The task is to find a crystal with a density of 7.0 g/cm³, within 0.3 g/cm³, among 10 crystals of space group P-6m2. The density of each candidate is computed separately with PBEsol in GPAW 26.7.0.

The candidates and their known mean atomic masses:

```
candidate	mean atomic mass (u)
Fe2SbTe	90.3
ZrCrN2	42.8
NaSn2AsBr2	82.5
Ga5Cd	76.8
CuRu3	91.7
CoNiRu2	79.9
InCo4Bi	93.3
Fe2AsCl	55.5
Li4InGe	35.9
Y2AlP3	49.6
```

For crystals of space group P-6m2, earlier results indicate that the density is mostly higher where the mean atomic mass is higher. The choice of candidates follows this trend. The first candidate is Y2AlP3. Its density comes out as 4.0 g/cm³. This is too low, so a crystal with a higher mean atomic mass is tried next: Ga5Cd, whose mean atomic mass is 76.8 u. It gives 6.9 g/cm³. This crystal is the one sought, and the search ends.